The aim is to find, among 16 crystals of four elements, one with an effective electron mass of 0.663 mₑ, within a tolerance of 0.070 mₑ. The calculations use PBEsol in VASP and are done one candidate at a time.

We already have the band gap of every candidate from earlier calculations. These values are:

```
candidate           band gap (eV)
RbAlSiO4 (P6_3)              4.57
ScAl2InSb4 (Pmm2)            0.66
Mg2TiSnO6 (R3)               3.13
KLa2TaO6 (P2_1/c)            4.07
GaIn3Cd2O8 (R-3m)            0.99
Si9GePb2C12 (P3m1)           1.76
Zn6Te3Se2S (P31m)            0.40
Sc2SeSO (P6_3mc)             0.35
Sr2H3NO6 (P-62m)             2.73
CsCdAs3O6 (R3)               2.49
AlIn2Cu3O6 (P-3m1)           0.51
Li2WSnS6 (R3)                0.54
YAl2GaN4 (Pmmm)              1.70
SrZrAl2O6 (I-42m)            2.82
CsKZnSe2 (P-4m2)             0.71
ZrHf2SiO8 (P-42m)            3.88
```

For crystals of four elements, earlier results suggest that a larger band gap usually comes with a larger effective electron mass, and the search follows this. First we calculate YAl2GaN4, which gives 0.333 mₑ. Since the value falls short of the target, CsCdAs3O6 was taken next because of its larger band gap of 2.49 eV. The result is 0.887 mₑ. A linear estimate from the last two results points to a band gap of about 2.17 eV. The closest candidate left is Si9GePb2C12, at 1.76 eV. It gives 0.704 mₑ. This crystal is the one the search was for. It took three runs to find it.